**Screening crystals that contain indium for a chosen maximum zone-centre phonon frequency without LO shift**

Goal: among 9 crystals that contain indium, find one whose maximum zone-centre phonon frequency without LO shift is 266.1 cm⁻¹ within 20.0 cm⁻¹. Calculations use PBEsol in the unnamed code, one crystal at a time. Here is the mean nearest-neighbour distance of each candidate, taken from earlier calculations.

```
candidate	mean nearest-neighbour distance (Å)
InCuC2O6 (R-3)	1.473
RbInTe2 (I4/mcm)	3.037
Mn5In6Co (Immm)	2.668
InAgAu (half-Heusler)	2.758
InFeAsN (P3m1)	2.083
AlIn2Sb2As (P3m1)	2.679
AlIn2Cu3O6 (C2/m)	1.895
InSbS2 (P-6m2)	2.691
TiIn3O6 (R3)	2.052
```

We use a trend from earlier results for crystals that contain indium: where the mean nearest-neighbour distance is larger, the maximum zone-centre phonon frequency without LO shift is mostly lower.

First candidate: InCuC2O6, with 1370.8 cm⁻¹. Since the result is too high, the next candidate has a larger mean nearest-neighbour distance: RbInTe2, at 3.037 Å, giving 182.6 cm⁻¹. The linear estimate is a mean nearest-neighbour distance of about 2.927 Å. The closest remaining candidate is InAgAu, at 2.758 Å, which gives 141.4 cm⁻¹. InAgAu does not follow the rule of thumb and lands further off. The mean nearest-neighbour distance is not the whole story. We go on. Since the result is too low, the next candidate has a smaller mean nearest-neighbour distance: Mn5In6Co, at 2.668 Å, giving 261.8 cm⁻¹. The result meets the target of 266.1 cm⁻¹, so this is our crystal.